### Controlling the transverse strain of TaVCN (Pmm2) through the strain along [100] under uniaxial stress

To locate the strain along [100] under uniaxial stress giving a transverse strain of −0.122 % (within 0.030 %) for TaVCN (Pmm2), a series of PBE calculations was run in the unnamed plane-wave code. The grid of settings comprised -1.5, -0.75, +0.75 and +1.5 % only.

At −1.5 %, the initial calculation yielded 0.269 %. The run so far had given a value that was too high. The next setting, −0.75 %, was taken on the side indicated because a crystal that is stretched in one direction usually shrinks across it. It yielded 0.132 %. A straight line through the last two runs reached the target at about +0.64 %. The nearest available setting was +0.75 %, which gave −0.123 %. The value was within the tolerance, and the search was complete after three runs.